Which of 11 crystals with the fluorite structure has a longitudinal speed of sound of 7.48 km/s, to within 0.10 km/s? We calculate the longitudinal speed of sound with PET-OMat-S in UPET, one candidate at a time. We start from the mean atomic mass of the candidates, known in advance and given in the following table.

```
candidate	mean atomic mass (u)
NiSi2	38
TiAl2	34
NiGe2	68
LaH2	47
NiCu2	62
ScH2	16
FeSi2	37
PtSn2	144
NiAs2	70
CoSi2	38
LuH2	59
```

Earlier results for crystals with the fluorite structure show that those with a higher mean atomic mass mostly have a lower longitudinal speed of sound. We use this to guide the choice.

Our first candidate, TiAl2, has a longitudinal speed of sound of 5.78 km/s.

We fall short of the target, so the next candidate is ScH2, with a lower mean atomic mass of 16 u. Its result is 7.43 km/s.

This is the crystal we were looking for, and the search ends here after two runs.